The question is at which pressure the density of SrZrO3 (cubic perovskite) reaches 5.341 g/cm³, within 0.010 g/cm³. It is answered by calculations with PBE in Quantum ESPRESSO 7.5. At settings other than 0, 2.5, 5 and 7.5 GPa, no runs could be done.

The first run, at 0 GPa, gives 5.185 g/cm³.

It is known that pressure raises the density. With the current value too low, the search therefore moves to 2.5 GPa, where the result is 5.268 g/cm³.

Drawing a straight line through the two most recent results gives an estimate of about 4.7 GPa. At the nearest available setting, 5 GPa, the value is 5.346 g/cm³.

This lies within the tolerance, and the search ends after three runs.

The following table records each run in the sequence in which it was made.

\begin{tabular}{lr}
\hline
pressure (GPa) & density (g/cm³) \\
\hline
0 & 5.185 \\
2.5 & 5.268 \\
5 & 5.346 \\
\hline
\end{tabular}